Search among point defects in crystals that contain silicon for a specified value of the maximum gap near the Fermi level

A maximum gap near the Fermi level of 1.54 eV, within 0.10 eV, is sought among 12 point defects in crystals that contain silicon. For this purpose, the candidates are calculated individually with VASP at the PBEsol level.

The candidates are listed below together with their distance to the site's neighbours, taken from earlier calculations.

```
candidate,crystal structure,defect,mean distance to neighbours (Å)
SiC,wurtzite,"P-doped, −0.75% biaxial strain in the (0001) plane, cell of 36 atoms",2.1505
OsSi,R3,"25% Ir, +1% biaxial strain in the (111) plane",2.4243
Si3N4,I-43d,"O-doped, cell of 28 atoms",1.8215
BaSi2,Pnma,"Ga-doped, cell of 24 atoms",2.6255
Hg6Si2O7,C2/m,16.7% Cd,2.1338
SnSiO4,C222_1,12.5% P,2.2376
Si3Bi2O9,P6_3/m,"Hf-doped, cell of 28 atoms",2.0471
Si2N2O,Cmc2_1,"Rh-doped, cell of 30 atoms",1.9264
Mg2SiSnN4,I-4,25% S,2.2967
Sc2Si2O7,Fd-3m,"Cd-doped, cell of 44 atoms",2.1409
Si3GeO8,Cmmm,"B-doped, cell of 24 atoms",1.8287
HfSiO4,I4_1/amd,"Br-doped, cell of 36 atoms",2.4384
```

Candidates were chosen with reference to earlier results for point defects in crystals that contain silicon, which show that a larger distance to the site's neighbours mostly goes with a smaller maximum gap near the Fermi level.

For Rh-doped Si2N2O, the first candidate, the maximum gap near the Fermi level is calculated to be 2.35 eV.

With the result above the target, Hf-doped Si3Bi2O9 is selected next for its larger distance to the site's neighbours of 2.0471 Å. This yields 2.28 eV.

A crystal with a larger distance to the site's neighbours is required because the result lies above the target. P-doped SiC, with a distance to the site's neighbours of 2.1505 Å, is calculated next and gives 1.51 eV.

As this value lies within the tolerance of the target, the search among the crystals was concluded with this candidate.